Goal: find which of 12 crystals that contain zinc has a volume per atom of 11.14 Å³, within 0.60 Å³. The volume per atom is calculated for one candidate at a time with PET-MAD-S 1.6 in UPET.

Candidates with their known mean atomic mass:

```
candidate,structure,mean atomic mass (u)
MgZnHgTe3,Imm2,112.18
ZnSnTeSe,P3m1,97.67
Mg2ZnCdS4,Pm,44.33
HfZnCdPd,Pmmm,115.67
Zn2SiO4,I-42d,31.83
Zn5Te4Se,Cm,91.63
ZnPtSe2,C2/m,104.60
Zn3Cd3Te4SeS,P1,96.23
ZnHgTeSe,Pmm2,118.14
LiZnAl,P4mm,33.10
Zn2HgSn3P6,P-4m2,72.78
Zn3TeSe2,P3m1,80.28
```

Guide for the choice: in earlier results for crystals that contain zinc, mean atomic mass and volume per atom mostly rise together, a higher mean atomic mass with a larger volume per atom. The search begins with ZnSnTeSe, whose volume per atom is 33.11 Å³. That is too high, so the next candidate should have a lower mean atomic mass: Zn2SiO4, with 31.83 u, which gives 11.30 Å³. Close enough to 11.14 Å³, so this crystal is the one looked for.